### Finding the thickness of a film with (110) faces that gives BeO (P4_2/mnm) a target electron affinity

At what thickness of a film with (110) faces does the electron affinity of BeO (P4_2/mnm) come to 1.67 eV, within 0.01 eV? To find out, we ran PBE calculations in VASP 6.6.1 at several settings. Before these calculations, all structures were relaxed with PBEsol. Only the settings 4.9, 8.2, 11.4 and 14.7 Å are available for runs, so the search is limited to these.

A first run at 11.4 Å comes out at 1.69 eV.
This is too high, and a single run does not tell us which way to go, so a second run is made at 4.9 Å. It gives 2.12 eV.
That moved away from the target, so we turn around and try 14.7 Å, which yields 1.67 eV.
This lies within the tolerance of the target, so the search ends here, after three runs.

Below, each run mentioned in the text appears once, in the same order as it was made.

```
thickness (Å)  electron affinity (eV)
11.4                             1.69
4.9                              2.12
14.7                             1.67
```